Of 13 crystals that contain indium, I want the one whose minimum direct gap is 1.2 eV, within 0.1 eV. Calculations with LDA in Quantum ESPRESSO are done for one candidate at a time. These calculations start from structures relaxed earlier with PBE. Each candidate's mean atomic mass is already available and appears in the table below.

| candidate | structure | mean atomic mass (u) |
|---|---|---|
| ScAl2InO6 | P2_1/c | 30.97 |
| InSbTe3 | Cc | 123.88 |
| Y2Sc2InN5 | R3m | 45.26 |
| Rb6AlInO6 | Cm | 53.61 |
| AlInO3 | R3c | 37.96 |
| Al5InN6 | R3 | 27.81 |
| InCuO2 | P6_3/mmc | 52.59 |
| Y2GaInO6 | P-6m2 | 45.83 |
| AlGa2InO6 | R3 | 37.72 |
| Y2GaInN4 | Cm | 52.30 |
| InS | I4/mcm | 73.44 |
| V3In3N8 | Pm | 43.52 |
| AlIn2N3 | Cmc2_1 | 49.77 |

For crystals that contain indium, earlier results suggest that a higher mean atomic mass mostly goes with a smaller minimum direct gap, and the choice of candidates follows this. The first candidate is InCuO2, and its minimum direct gap comes out as 0.5 eV. Since the value is too low, a lower mean atomic mass is needed. ScAl2InO6 has 30.97 u and gives 1.9 eV. The last two results, on a straight line, call for a mean atomic mass near 41.78 u. V3In3N8 comes closest with 43.52 u and gives 1.3 eV. With this, the crystal that meets the target of 1.2 eV is found, and the search ends.